The aim is to find, among 13 films that contain iron, a crystal with a net spin moment per atom of 1.10 μB, to within 0.05 μB. Each candidate is calculated in turn with PBEsol in the unnamed plane-wave code. Earlier calculations supply the following densities of states near the Fermi level for the candidates.

| candidate | crystal structure | film | DOS within 0.2 eV of the Fermi level (states/eV per atom) |
|---|---|---|---|
| Fe3NiSi2(010) | Amm2 | 7.8 Å | 0.7 |
| FeCo2Pt(110) | Pmmm | 4.2 Å | 1.0 |
| Fe2As(001) | P4/nmm | 11.5 Å | 0.9 |
| V2AlFe3(101) | – | 11 Å, Fe at the surface | 0.7 |
| FeCoNi(010) | Imm2 | 3.5 Å | 1.5 |
| Fe6Co5Ni(010) | Cmmm | 5.9 Å | 1.0 |
| Fe5CoNi2(010) | Cmm2 | 5.8 Å | 1.0 |
| MnFe2Co3Ni(100) | – | 10 Å, Mn at the surface | 1.2 |
| Sr3Fe2O5(010) | Immm | 3.8 Å | 0.3 |
| FeCo3Ni3Pd2(11-20) | – | 8 Å, Fe at the surface | 1.2 |
| Fe2CoNiB2(110) | Fmm2 | 7.1 Å | 0.8 |
| Fe2Co3NiPt(100) | – | 10 Å, Pt at the surface | 1.0 |
| MnFeNiPt(11-20) | R3m | 6.7 Å | 1.1 |

I rely on a trend from earlier results for films that contain iron: those whose density of states near the Fermi level is higher mostly have a net spin moment per atom that is larger.

I start with Sr3Fe2O5(010), which gives 0.80 μB. Below the target, so the next candidate should have a higher density of states near the Fermi level. Fe3NiSi2(010), at 0.7 states/eV per atom, gives 0.97 μB. Since the value falls short, I move to a higher density of states near the Fermi level and choose Fe2CoNiB2(110) (0.8 states/eV per atom). The result is 0.89 μB. The result of Fe2CoNiB2(110) moved away from the target, against the rule of thumb, so the density of states near the Fermi level is not all that counts. Since the value falls short, I move to a higher density of states near the Fermi level and choose Fe2As(001) (0.9 states/eV per atom). The result is 1.11 μB. This crystal meets the target, which ends the search after four runs.